The question here is which of 12 crystals of three elements has a Young's modulus of 135 GPa, within 7 GPa. We calculate the Young's modulus for one candidate at a time with SevenNet-l3i5 in SevenNet. Earlier calculations give the volume per atom for each candidate:

\begin{tabular}{lrr}
\hline
candidate & structure & volume per atom (Å³) \\
\hline
PdPt2Si3 & P4mm & 14.789 \\
Cu5PdSn2 & Pmm2 & 14.785 \\
Co4Cu3Ag & I4/mmm & 12.303 \\
Si2Ge3Sn & Imm2 & 24.011 \\
Hf3Ta3Sb2 & Pmm2 & 20.193 \\
TiGeO3 & cubic perovskite & 11.688 \\
Al4Ni3Pt & Pm & 12.915 \\
InAgO & P4/mmm & 17.372 \\
BaAl2Ga2 & C2/m & 23.430 \\
V4CrN5 & I4/m & 8.813 \\
AlInO3 & cubic perovskite & 10.266 \\
LiPtSi & half-Heusler & 15.667 \\
\hline
\end{tabular}

For crystals of three elements, earlier results suggest that the volume per atom and the Young's modulus tend to move in opposite directions: a larger volume per atom mostly means a lower Young's modulus. That guides which candidate to try.

Starting with BaAl2Ga2, we get 41 GPa.

That is too low. The next candidate, InAgO, has a smaller volume per atom (17.372 Å³) and gives 33 GPa.

The result for InAgO went the wrong way, so the volume per atom alone does not decide it. We continue with the search. Since that falls short, we go for a smaller volume per atom. AlInO3, with a volume per atom of 10.266 Å³, gives 224 GPa.

From the last two results, a straight line suggests a volume per atom of about 13.577 Å³. Among the remaining crystals, Al4Ni3Pt with 12.915 Å³ is closest. It gives 138 GPa.

This is close enough to the target of 135 GPa, so the search ends with this crystal after four runs.